Target: a band gap of 0.91 eV for Se (P3_121), within 0.06 eV. Setting: share of Se replaced by S. Method: LDA in VASP. Before these calculations, the crystal structures were relaxed with PBE+D3(BJ). The available settings are limited to 0, 11.1, 44.4, 77.8 and 100 %.

We start at 100 %, which gives 1.64 eV. Run one used an extreme setting, and its value was too high. That leaves settings on one side only, and 77.8 % comes next, giving 1.32 eV. Using a straight line through the two latest runs, the estimate is about 49 %. The nearest setting available is 44.4 %. Result: 0.88 eV. So the answer is 44.4 %, with a result of 0.88 eV. It took three runs to get there.